### Germanium-doped crystals selected by maximum gap near the Fermi level

Among 13 germanium-doped crystals, one with a maximum gap near the Fermi level of 1.16 eV within 0.05 eV is sought. Candidates are calculated one after another using r2SCAN in the unnamed plane-wave code.

Earlier calculations give the distance to the site's neighbours of each candidate, as listed in the following table.

```
candidate     crystal structure                                                             defect  mean distance to neighbours (Å)
SrCu2SiS4                 I-42m                                         Ge-doped, cell of 32 atoms                             2.21
Al4GaInAs2P4                 C2                                         Ge-doped, cell of 36 atoms                             2.48
GaAlAs2                  Pmn2_1                                         Ge-doped, cell of 32 atoms                             2.43
Na3InP2O8                  C2/m                                         Ge-doped, cell of 56 atoms                             1.75
AlGaIn2P4                    Cm  Ge-doped, −2% biaxial strain in the (001) plane, cell of 32 atoms                             2.38
GaInN2                       Cm                                         Ge-doped, cell of 36 atoms                             1.92
AlAgTe2                   I-42d                                         Ge-doped, cell of 32 atoms                             2.51
CaC2                       C2/m                                         Ge-doped, cell of 72 atoms                             1.74
GaCd2AgTe4                I-42m                                         Ge-doped, cell of 32 atoms                             2.75
Cd2Si2As3P                   C2                                         Ge-doped, cell of 32 atoms                             2.50
InGaZnO4                    R3m                                         Ge-doped, cell of 28 atoms                             1.87
BaBiO3                      R-3                                         Ge-doped, cell of 30 atoms                             1.94
Sr3SiO                     Imma                                         Ge-doped, cell of 40 atoms                             3.58
```

Among germanium-doped crystals, a larger distance to the site's neighbours has in earlier results mostly gone together with a smaller maximum gap near the Fermi level, and the selection follows this relation. The first candidate is Ge-doped Sr3SiO, with a maximum gap near the Fermi level of 0.43 eV. As the result falls short of the target, the next candidate has a smaller distance to the site's neighbours. This is Ge-doped GaCd2AgTe4, at 2.75 Å, which gives 0.39 eV. The calculation for Ge-doped GaCd2AgTe4 contradicts the rule of thumb, moving the result away from the target. Other factors besides the distance to the site's neighbours play a role, and the search continues. A result below the target calls for a crystal with a smaller distance to the site's neighbours. The next candidate, Ge-doped SrCu2SiS4 (2.21 Å), gives 1.42 eV. Following a straight line through the two most recent results leads to a distance to the site's neighbours near 2.35 Å. The next candidate is therefore Ge-doped AlGaIn2P4, at 2.38 Å, giving 1.21 eV. This crystal thus meets the target of 1.16 eV within the tolerance and ends the search after four runs.